We search 12 crystals that contain phosphorus for a shear modulus of 47.9 GPa, allowing a deviation of 2.0 GPa. The calculations, one candidate at a time, use PET-OMAD-S in UPET 0.3.1. For every candidate the volume per atom is known from earlier calculations, and the table below summarises these values.

| candidate | structure | volume per atom (Å³) |
|---|---|---|
| Ga2CuPSeS | C222_1 | 19.9 |
| AlIn4P5 | R3m | 24.4 |
| LuScP2O8 | I-4m2 | 11.0 |
| Al4AsPN2 | P-42m | 15.2 |
| La4PSe3 | Pm-3m | 27.2 |
| In5Sb4P | R3m | 32.6 |
| Nb2PNO | P2/m | 17.2 |
| SrFe2P2 | I4/mmm | 15.8 |
| Ga2In2Sb3P | P3m1 | 29.1 |
| Ga5AsP4 | R3m | 20.6 |
| Ga2InP3 | I-4m2 | 21.8 |
| B3PC6N2 | P1 | 6.6 |

For crystals that contain phosphorus, earlier results suggest that a larger volume per atom mostly goes with a lower shear modulus. This trend helps us decide which candidate to try next.

The calculation for Ga2CuPSeS, our first candidate, yields 34.8 GPa.

The result lies below the target. Following the rule of thumb, we pick a crystal whose volume per atom is smaller, namely Nb2PNO (17.2 Å³), and obtain 46.7 GPa.

The search among the crystals is complete, since this one meets the target of 47.9 GPa.